HfCo2Si2 (I4/mmm): adjusting pressure to obtain a required lattice parameter c

For HfCo2Si2 (I4/mmm), the question is which pressure yields a lattice parameter c of 9.4654 Å, within 0.0040 Å. The answer is sought through PBEsol calculations performed with Quantum ESPRESSO. Calculations are available only at the following settings: 0, 2, 4 and 6 GPa.

A first calculation is made at 2 GPa, with the result 9.4928 Å.

At this stage the result is too high. It is known that pressure usually shortens the lattice parameters. The search therefore moves to 6 GPa, where the value is 9.4409 Å.

The straight line through the previous two results meets the target at about 4.1 GPa. Taking the nearest available setting, 4 GPa, the value obtained is 9.4660 Å.

The value is sufficiently close to the target of 9.4654 Å, and the search is complete after three runs.

All runs are summarised in the following table in chronological order.

| pressure (GPa) | c (Å) |
|---|---|
| 2 | 9.4928 |
| 6 | 9.4409 |
| 4 | 9.4660 |